This memo sets out a search among 11 crystals that contain phosphorus for a maximum zone-centre phonon frequency without LO shift of 290.71 cm⁻¹ within 20.00 cm⁻¹, calculating one candidate at a time with RPBE in SIESTA 5.4.2. Previous calculations provide the mean nearest-neighbour distance for each candidate, as follows.

```
candidate  structure  mean nearest-neighbour distance (Å)
GaIn2As2P       P3m1                               2.5721
Ga3Sb2P        I-4m2                               2.6059
BP          wurtzite                               1.9815
Al3Sb2P        I-4m2                               2.5842
NbP           I4_1md                               2.5569
YPbPS         P4/mmm                               2.9375
NbPO5         P4/nmm                               1.6139
In3Sb2P        I-4m2                               2.7901
Al3As2P         Imm2                               2.4412
LaP        rock salt                               3.0533
In3AsP2         Imm2                               2.6333
```

The selection draws on earlier results for crystals that contain phosphorus, in which a larger mean nearest-neighbour distance has mostly been accompanied by a lower maximum zone-centre phonon frequency without LO shift.

First candidate: Al3Sb2P, giving a maximum zone-centre phonon frequency without LO shift of 375.36 cm⁻¹.

Being too high, this points towards a larger mean nearest-neighbour distance. The candidate In3AsP2, with a mean nearest-neighbour distance of 2.6333 Å, gives 302.04 cm⁻¹.

That identifies the crystal sought. The search is complete after two runs.